The question here is which of 9 crystals of space group I-43m has an electronic permittivity of 3.0, within 0.2. The electronic permittivity was calculated with PBEsol in VASP 6.6.1, for one candidate at a time.

Earlier calculations give the band gap of every candidate. These values are collected in the table below.

```
candidate,band gap (eV)
NbTl3Se4,1.85
VTl3Se4,1.51
K3SbO4,2.68
TaTl3O4,2.45
Na3SbS4,1.85
Na3AsS4,1.38
TaTl3Se4,2.01
Na3PS4,2.14
Na3SbO4,2.10
```

For crystals of space group I-43m, earlier results indicate that the electronic permittivity is mostly lower where the band gap is larger. The choice of candidates follows this trend.

For the first candidate, Na3SbS4, the calculation yields an electronic permittivity of 5.1. The value lies above the target. A crystal with a larger band gap is therefore next: Na3PS4, whose band gap is 2.14 eV. It gives 4.4. This is too high, so the next candidate should have a larger band gap. We chose TaTl3O4, with a band gap of 2.45 eV, which gives 5.8. For TaTl3O4, the value moved away from the target instead of toward it. Clearly the band gap is not the only factor, but the search goes on. Since the result is too high, we moved to a larger band gap and calculated K3SbO4 (2.68 eV), obtaining 2.9. The search is complete: this is the crystal being looked for.